We search for the pressure at which the volume per atom of Si3GeC4 (R3m) reaches 10.35 Å³ within 0.05 Å³, computing each run with PBEsol in VASP. We restrict the calculations to the settings 0, 5, 10, 15 and 20 GPa, since the setup admits no others.

We begin with a run at 0 GPa. It gives 10.91 Å³.

The current value is too high. Since pressure lowers the volume per atom, the search moves to 5 GPa, which gives 10.60 Å³.

The last two runs define a line that meets the target at roughly 9.0 GPa. We take the nearest setting, 10 GPa, and get 10.34 Å³.

This is close enough to the target of 10.35 Å³, and the protocol ends after three runs.